The biaxial strain in the (110) plane is varied until the phonon-limited hole mobility at 300 K normal to the strained plane of AlAs (zinc blende) comes to 469.2 cm²/(V s), within 30.0 cm²/(V s). The runs use PBEsol in Quantum ESPRESSO. The mobility also draws on other calculations: HSE06 bands from VASP, and GGA electron–phonon couplings from Quantum ESPRESSO. A run can be set up at -0.75, 0, +0.75 and +1.5 %, but not at any other setting.

At 0 %, the first value is 187.7 cm²/(V s). The value lies below the target. Since the direction is not yet known, a second run follows at -0.75 %. It gives 113.8 cm²/(V s). This went the wrong way. The search turns to the other side, at +0.75 %, which gives 482.0 cm²/(V s). This is within the tolerance, and the search ends after three runs. If one interpolates between the runs, exactly 469.2 cm²/(V s) falls at about +0.717 %.

The runs above are gathered in one table, in the order of calculation.

| strain (%) | phonon-limited hole mobility at 300 K normal to the strained plane (cm²/(V s)) |
|---|---|
| 0 | 187.7 |
| -0.75 | 113.8 |
| 0.75 | 482.0 |